Which of 10 crystals of space group P31m that contain arsenic has an effective electron mass of 0.48 mₑ, within 0.02 mₑ? The effective electron mass is calculated for one candidate at a time with r2SCAN in the unnamed code.

The minimum direct gap of each candidate is known from earlier calculations and is listed in the following table.

```
candidate      minimum direct gap (eV)
Al2Ga3InAs6                      0.899
Ga6AsN5                          1.440
Al6AsN5                          3.480
Rb3As5O9                         3.625
Al5InAs6                         2.011
K3As5O9                          3.555
Sc6AsN5                          2.150
Cs3As5O9                         3.752
Al6Sb3As2P                       0.782
Al3In3SbAs3P2                    1.203
```

Earlier results for crystals of space group P31m that contain arsenic show that those with a larger minimum direct gap mostly have a larger effective electron mass. This tendency guides the choice among the candidates. The search begins with Al2Ga3InAs6. Its effective electron mass is 0.08 mₑ. Because this is too low, the search moves to Sc6AsN5, a crystal with a larger minimum direct gap of 2.150 eV. Its result is 1.04 mₑ. The last two results define a straight line that reaches the target at a minimum direct gap of about 1.420 eV. The nearest candidate still available is Ga6AsN5, with 1.440 eV, and its result is 0.15 mₑ. From the last two results, a linear estimate suggests a minimum direct gap of about 1.703 eV. We therefore calculate Al5InAs6, whose minimum direct gap of 2.011 eV is the closest left, and obtain 0.49 mₑ. This crystal is therefore the one that was sought, and the search ends after four runs.